**Locating the biaxial strain in the (0001) plane at which AlGaIn6N8 (P3m1) attains a prescribed band gap**

For AlGaIn6N8 (P3m1), the aim is to find the biaxial strain in the (0001) plane at which the band gap comes to 1.300 eV within 0.008 eV. Calculations with HSE06@PBE, carried out in GPAW 26.7.0, settle the matter. Before these calculations were made, the structures had been relaxed with a different method, r2SCAN. At our disposal are runs at the settings -1.2, 0, +1.2 and +2.4 % and at no others, and it is within this set that the answer has to be found.

Starting at +2.4 %, one obtains 1.115 eV.

The search began at an end of the available settings, where the result proved too low. With every remaining option on the opposite side, the natural next step was 0 %, and it produced 1.275 eV.

The last step went the right way but not far enough, so the next run goes further, to -1.2 %. It gives 1.295 eV.

This lies within the tolerance, and the search ends here.